This study seeks the pressure that brings the minimum direct gap of H3C4S2NO (P-1) to 1.730 eV, within 0.040 eV, by means of mTASK calculations with VASP 6.6.1. The geometries used here were obtained from an earlier relaxation with HSE06+D3. Runs could be performed exclusively at 0, 1.5, 3 and 6 GPa, and no intermediate settings were considered.

The search starts at 6 GPa and returns 1.222 eV.

A result that is too low at the outermost setting leaves only one direction open. The subsequent run therefore used 1.5 GPa, for which the value was 1.714 eV.

This falls within the tolerance, and the search is accordingly concluded.